Search among 13 crystals of space group P6/mmm for a density of states near the Fermi level of 0.41 states/eV per atom within 0.03 states/eV per atom, calculating one candidate at a time with LDA in Elk. All structures had been relaxed with PBEsol before these calculations. Each candidate with its known mean atomic mass:

```
candidate	mean atomic mass (u)
LuPt5	191.7
CaPt5	169.2
YSi2	48.4
W	183.8
YGa2	76.1
YMg3Si2	36.3
YB2	36.8
TaB2	67.5
TiB2	23.2
NbB2	38.2
Hf	178.5
YPt5	177.4
ZrB2	37.6
```

For crystals of space group P6/mmm, earlier results link a higher mean atomic mass mostly to a higher density of states near the Fermi level, which guides the next choice. TaB2 first: 0.32 states/eV per atom. The value lies below the target, and a candidate with a higher mean atomic mass is taken: YGa2 (76.1 u), which gives 0.42 states/eV per atom. This crystal meets the target of 0.41 states/eV per atom within tolerance. Search ends.